At which biaxial strain in the (100) plane does the volume per atom of Ga2In3As5 (Cm) reach 26.4 Å³, within 0.1 Å³? Calculations with PBE in Quantum ESPRESSO 7.5 answer this. We can compute the crystal only at -3, -2, -1 and 0 %.

The first run, at 0 %, gives 27.1 Å³.
The current value is too high. It is known that stretching a crystal usually gives it more volume, so the search shifts to -2 % and finds 26.4 Å³.
The value falls inside the tolerance around the target, which ends the search after two runs.